## Picking a crystal by minimum direct gap among crystals that contain silicon

In this exercise, the minimum direct gap of 11 crystals that contain silicon is calculated one at a time with r2SCAN in VASP until one comes within 0.200 eV of 2.595 eV. Structures were not relaxed with the method used here but earlier, with PBE. The mean atomic mass of each candidate is already known and is listed below:

| candidate | mean atomic mass (u) |
|---|---|
| Zr2SiPbO8 (I-4) | 45.5 |
| LiAgSiO3 (Pmm2) | 31.8 |
| SiPbC2 (R3m) | 64.8 |
| Si2Ge3SnN8 (Pm) | 36.1 |
| SiO2 (P4_12_12) | 20.0 |
| SnSiO4 (P2) | 35.1 |
| Si2Ge3Sn (Imm2) | 65.5 |
| ZrSiO4 (F-43m) | 30.6 |
| Sc2SiGeO7 (Cm) | 27.5 |
| Si5Ge6Pb (Cm) | 65.3 |
| SiGe3 (P6_3mc) | 61.5 |

Earlier results for crystals that contain silicon show that those with a higher mean atomic mass mostly have a smaller minimum direct gap, and this guides the choice.

First, Sc2SiGeO7 is calculated, giving 5.068 eV. With the value above the target, Zr2SiPbO8 is chosen for its higher mean atomic mass of 45.5 u. It yields 2.521 eV. The search among the candidates therefore ends with this crystal, whose result lies within the tolerance.